### Finding a given formation energy among crystals of four elements

Among 9 crystals of four elements, the aim is one with a formation energy of -2.425 eV/atom, within 0.080 eV/atom. Candidates are calculated one after another with PBEsol in VASP 6.6.1.

Earlier calculations already give the volume per atom of every candidate. They are listed below.

| candidate | structure | volume per atom (Å³) |
|---|---|---|
| Ti2SiSnO8 | I-4m2 | 10.775 |
| Ca3Ag3As2P | P3 | 20.146 |
| Sc2AlInN4 | Fmmm | 10.924 |
| Ba3SrBiSb | Imm2 | 41.673 |
| GeBi2Te2Se2 | R3m | 27.730 |
| Ca3Ag3As2P | P-6 | 20.149 |
| KYMo2O6 | P4/mmm | 12.023 |
| Sr2FeSeO6 | Fm-3m | 11.801 |
| V2NiPtSi2 | R3m | 14.613 |

The choice of candidates rests on earlier results for crystals of four elements: those with a larger volume per atom mostly have a higher formation energy. For KYMo2O6, the first candidate, the result is -2.326 eV/atom. Above the target. Ti2SiSnO8 has a smaller volume per atom, 10.775 Å³, and gives -2.454 eV/atom. This is the crystal I was looking for, so the search ends here.